## The band gap of ZnSiN2 (R3m) as a function of biaxial strain in the (0001) plane

The aim is to find the biaxial strain in the (0001) plane that brings the band gap of ZnSiN2 (R3m) to 1.196 eV, to within 0.020 eV. Calculations use r2SCAN in VASP 6.6.1. The structures had been relaxed beforehand with PBEsol. Runs can only be done at -2.4, -1.2, 0, +1.2 and +2.4 %.

We start at 0 % and obtain 1.084 eV.

Since the result falls short and a single run cannot show the direction, we probe +2.4 %. The result is 0.829 eV.

The linear estimate from the last two runs is about -1.1 %. At -1.2 %, the nearest setting available, the result is 1.190 eV.

After three runs, -1.2 % gives 1.190 eV, which meets the target of 1.196 eV.